At which pressure does LiCoO2 (R-3m) reach a volume per atom of 8.061 Å³, within 0.010 Å³? This is answered with WC calculations in GPAW 26.7.0. Only the settings 0, 1.5, 3 and 6 GPa are available for calculation.

Starting at 6 GPa, the result is 7.777 Å³.
The search has so far given a value that is too low. We used the fact that pressure lowers the volume per atom to choose the next setting. That setting is 1.5 GPa. The result is 7.986 Å³.
From a straight line through the last two results, the target lies at about -0.1 GPa. The next run is at 0 GPa and gives 8.063 Å³.
The target is met within the tolerance. The search ends with this run.